The question is which of the 12 crystals of space group Cm reaches a formation energy of -3.319 eV/atom within 0.100 eV/atom. Each candidate gets its own calculation with MACE-MPA-0 in MACE 0.3.16.

Earlier calculations provide the mean nearest-neighbour distance of every candidate. The table shows them.

```
candidate	mean nearest-neighbour distance (Å)
Ga3AlAs4	2.482
La2LuYO6	2.280
ScAlO3	1.879
ZrHf4Ti3O4	2.207
Ga6Sb5As	2.622
Al5Ga3As7P	2.454
Ta4Nb2C3	2.186
HfTaNbN3	2.208
AlGa2In2As5	2.516
PdPt7Si4Ge4	2.457
PdPtSiGe	2.467
Zn3Al2SnO8	1.947
```

Among crystals of space group Cm, those with a larger mean nearest-neighbour distance mostly have a higher formation energy. Earlier results show this. The search uses it.

The search starts with PdPt7Si4Ge4. The result is -0.580 eV/atom.

The result lies above the target. Next is Zn3Al2SnO8, with a smaller mean nearest-neighbour distance of 1.947 Å. It gives -2.159 eV/atom.

That is too high. The next candidate has a smaller mean nearest-neighbour distance. It is ScAlO3, at 1.879 Å, and it gives -3.299 eV/atom.

This is the crystal that was sought. The search ends.